This brief looks among 10 crystals that contain carbon for one with a shear modulus of 152.50 GPa, with a tolerance of 5.00 GPa. Runs use PET-MAD-S 1.6 in UPET, one candidate at a time. For each candidate, the formation energy is already known from earlier calculations:

| candidate | structure | formation energy (eV/atom) |
|---|---|---|
| ZrSi2C3 | P6_3mc | -0.105 |
| HfTa2C3 | Cmmm | -0.867 |
| Al4SiC2 | R3m | 0.126 |
| Ti4AlBiC2 | P-6m2 | -0.714 |
| HfTi2CN2 | C2/c | -1.706 |
| Zr2Ta3C5 | I4/mmm | -0.855 |
| HfNbSiC | R3m | -0.673 |
| In2CS | P3m1 | 0.087 |
| TaSiC2 | R-3m | 0.147 |
| Si4SnC5 | I-4 | -0.078 |

Guide for the choice: in earlier results for crystals that contain carbon, crystals with a higher formation energy have mostly had a lower shear modulus.

Starting with Ti4AlBiC2, I obtain 76.52 GPa.

That is too low, so I turn to a crystal with a lower formation energy: HfTa2C3, at -0.867 eV/atom. It gives 151.61 GPa.

This is the crystal I was looking for, so the search ends here.